Finding a target substitution energy among phosphorus-doped crystals

Our goal is a substitution energy of 5.992 eV, within 0.200 eV, and the candidates are 11 phosphorus-doped crystals. Each is calculated separately with r2SCAN+D3(BJ)-ATM using the unnamed plane-wave code.

From earlier calculations, we know the change in volume per atom of each candidate. The values are collected in the table below.

```
candidate	crystal structure	defect	change in volume (%)
Hf5Te4	I4/m	P-doped, cell of 27 atoms	-1.1
Mg3Cd3Se5S	P3m1	P-doped, cell of 48 atoms	-0.6
BiVO4	I4_1/amd	P-doped, cell of 36 atoms	5.2
HgSe	R3m	P-doped, −1.2% biaxial strain in the (111) plane, cell of 32 atoms	-0.8
Sr3V2O8	R-3m	P-doped, cell of 52 atoms	3.7
BaRuO3	P6_3/mmc	P-doped, cell of 30 atoms	4.3
TaSiC2	P3m1	P-doped, cell of 48 atoms	2.1
Sb2TeSe2	R3m	P-doped, cell of 35 atoms	-1.2
GeO2	Pbcn	P-doped, cell of 24 atoms	10.9
LiNbO2	P6_3/mmc	P-doped, cell of 32 atoms	5.5
LaCO	C2/m	P-doped, cell of 24 atoms	2.5
```

For phosphorus-doped crystals, earlier results suggest that the change in volume per atom and the substitution energy tend to rise together: a larger change in volume per atom mostly comes with a higher substitution energy. This guides the choice of candidates.

Our first calculation is for P-doped BaRuO3, and it returns a substitution energy of 4.494 eV.

That result is too low, so a crystal with a larger change in volume per atom comes next: P-doped LiNbO2, whose change in volume per atom is 5.5 %. It gives 6.455 eV.

Drawing a straight line through the two latest results, we expect the target near a change in volume per atom of 5.2 %. The closest remaining candidate is P-doped BiVO4 (5.2 %), which yields 5.927 eV.

This is within the tolerance around the target of 5.992 eV, so the crystal sought has been found.